Calculations with LDA in GPAW are used to find the pressure at which CeO2 (fluorite) has a volume per atom of 12.563 Å³, within 0.030 Å³. Runs are restricted to 0, 2.5, 5 and 10 GPa.

The initial calculation is performed at 0 GPa and yields 12.872 Å³.

Because pressure lowers the volume per atom, and the value so far is too high, the search was moved to 5 GPa. A value of 12.579 Å³ was found. The result is close enough to 12.563 Å³, so the search is ended. In total, two runs were made.